Calculations with PBEsol in VASP locate the pressure that brings the density of Sr2ZrHfO6 (Fm-3m) to 6.774 g/cm³, within 0.030 g/cm³. Results are available solely for 0, 5, 10 and 15 GPa.

The search starts at 0 GPa, with 6.446 g/cm³.

The result is too low, and because pressure raises the density, the correction points toward 5 GPa. The run there gives 6.628 g/cm³.

By a straight line through the two latest runs, the target lies at about 9.0 GPa, so 10 GPa is next, giving 6.794 g/cm³.

As this lies within the tolerance, no further runs are needed. The search took three runs.